# Tuning the volume per atom of WMoN2 (Pmc2_1) through the biaxial strain in the (100) plane

This section asks which biaxial strain in the (100) plane gives WMoN2 (Pmc2_1) a volume per atom of 10.30 Å³, within 0.03 Å³. Each run is a SevenNet-l3i5 calculation in SevenNet 0.13.0. We can run calculations at -3, -1.5, 0, +1.5 and +3 %, and at no other settings.

At 0 %, the starting point, the result is 10.36 Å³. So far the value is too high. Since stretching a crystal usually gives it more volume, the next run moves to the side that this points to, with −1.5 %, and gives 10.21 Å³. Settings −1.5 % and 0 % are neighbours, and the target of 10.30 Å³ lies between their results. Both are outside the tolerance, so the search ends here without success. Of the two, 0 % is closer, at 10.36 Å³. Joining the two results with a straight line suggests the target would be reached at about −0.6 %.